Dependence of the mean nearest-neighbour distance of Zr4HfTi3Si8 (Pm) on biaxial strain in the (001) plane

At which biaxial strain in the (001) plane does the mean nearest-neighbour distance of Zr4HfTi3Si8 (Pm) come to 2.514 Å, within 0.002 Å? We answer this with PET-MAD-S 1.6 calculations in UPET 0.3.1. Calculations are available only at -1.5, -0.75, 0, +0.75 and +1.5 %.

A first run at 0 % returns 2.537 Å.

It is known that stretching a crystal usually moves its atoms apart. As the result was too high, the search moved to −1.5 % and obtained 2.515 Å.

The result meets the target of 2.514 Å within the tolerance, ending the search after two runs.